Here 13 crystals of space group C2/c are screened for a formation energy of -0.644 eV/atom, within 0.080 eV/atom. The formation energy of each candidate is computed separately with PBEsol in the unnamed code.

For all candidates, the mean atomic mass is known in advance. It is listed in the following table.

```
candidate   mean atomic mass (u)
AlCo2Cu                     52.1
Sn3TeSe2                   106.9
YNbO4                       41.0
MgTeH2O5                    26.0
HfZn3AlGa2                  77.3
AuSb4                      136.8
Sc3GaN4                     32.6
AgAuPt                     166.6
MgH2SO5                     15.4
MgZnO2                      30.4
BaN2                        55.1
CaO2                        24.0
Sr2ZnPd2                    90.7
```

For crystals of space group C2/c, earlier results link mean atomic mass and formation energy. Those with a higher mean atomic mass mostly have a higher formation energy. This relation guides the choice.

The search starts with MgZnO2, which gives -2.070 eV/atom. A result that is too low calls for a higher mean atomic mass. The candidate Sn3TeSe2 has 106.9 u. It yields -0.384 eV/atom. A straight line through the last two points indicates a mean atomic mass of about 95.1 u, and Sr2ZnPd2, whose mean atomic mass of 90.7 u is the nearest among the rest, returns -0.567 eV/atom. This crystal is therefore the one that was sought.